The goal was to identify which of 16 single layers has a band gap of 4.815 eV to within 0.100 eV. For this purpose, the band gap was calculated with TPSS in VASP 6.6.1, one candidate after another.

The following table gives, for each candidate, the mean nearest-neighbour distance known from earlier calculations.

\begin{tabular}{lr}
\hline
candidate & mean nearest-neighbour distance (Å) \\
\hline
Al3BN4 & 1.623 \\
NiI2 & 2.739 \\
BaSnO2 & 2.362 \\
MoTeSe & 2.609 \\
GaInSe2 & 2.582 \\
Sn3Te2S4 & 2.654 \\
Sn3TeSeS4 & 2.633 \\
TiO2 & 1.980 \\
NiBr2 & 2.547 \\
BiSb3Te4SeS & 2.955 \\
AlBN2 & 1.539 \\
PbBi2Te4 & 3.149 \\
WMoSeS3 & 2.434 \\
BiSbTe3 & 3.072 \\
Si & 2.247 \\
BN & 1.450 \\
\hline
\end{tabular}

For single layers, a larger mean nearest-neighbour distance has mostly been found alongside a smaller band gap in earlier results, which informed the order in which candidates were examined.

We began with WMoSeS3, for which the calculation yields 1.745 eV.

This is below the target, so we turned to a crystal with a smaller mean nearest-neighbour distance, namely BN (1.450 Å), which gives 4.814 eV.

With agreement within the tolerance, this crystal is the one sought, found after two runs.